Which of 11 crystals of three elements has a mean nearest-neighbour distance of 2.059 Å, within 0.030 Å? We calculate the mean nearest-neighbour distance for one candidate at a time with SevenNet-0+D3(BJ) in SevenNet 0.13.0. The table below lists the known mean atomic mass of each candidate.

```
candidate  structure  mean atomic mass (u)
SrTiO3          Amm2                    37
ZnSnP2        Pmn2_1                    62
HfSn3O8         C222                    55
CdHg4S5        I-4m2                   108
YGa3N4         Pm-3m                    44
ZnBe3Te4       P-43m                    75
LuVO4       I4_1/amd                    48
LiScBr4         Cmmm                    62
FeTeSe        Pmn2_1                    87
Si2GeO6           C2                    25
Sc3AlN4        P-43m                    27
```

Within crystals of three elements, earlier results show the mean atomic masses and mean nearest-neighbour distances mostly rising together, with a higher mean atomic mass usually meaning a larger mean nearest-neighbour distance. This is what guides our choice.

The first candidate is LuVO4, and its mean nearest-neighbour distance comes out as 1.816 Å. Too low, so we move to a higher mean atomic mass and try LiScBr4 (62 u). Its result is 2.634 Å. Drawing a straight line through the last two points, we expect the target at a mean atomic mass of roughly 52 u. HfSn3O8, with 55 u, is nearest among those left. Its result is 2.065 Å. Its value matches the target of 2.059 Å within the tolerance, so this is the crystal the search was meant to find.